For RbBr (rock salt) we ask which share of Rb replaced by Ag gives a Poisson's ratio of 0.3301 within 0.0070. The answer comes from a series of PET-OMAD-S calculations carried out in UPET 0.3.1. The available settings are 0, 25, 75 and 100 %, and no others can be used for a run.

Our first calculation is at 100 %. It gives 0.4130. The first run used a setting at one end of the range, and its value came out too high. That leaves only settings on one side, so the next run uses 75 %, which gives 0.3727. Fitting a straight line through the last two results gives about 49 %. The next run is at 25 %, as close as we can get, and it gives 0.3297. With this, we are within the tolerance of the target, and no further runs are needed.

For reference, all of these runs are collected here in the order they were carried out.

| share replaced (%) | Poisson's ratio |
|---|---|
| 100 | 0.4130 |
| 75 | 0.3727 |
| 25 | 0.3297 |